The question here is at which strain along [001] under uniaxial stress the volume per atom of MnFe3 (C2/m) reaches 11.025 Å³, within 0.020 Å³, and we answer it with PBE calculations in VASP 6.6.1. What we have to work with is a fixed set of settings, namely 0, +1.5, +3 and +4.5 %.

Our opening run at 0 % yields 10.921 Å³.

The value so far is too low, and since stretching a crystal usually gives it more volume, the next setting to try is +1.5 %, which gives 11.027 Å³. This lands close enough to 11.025 Å³, so we are done after two runs.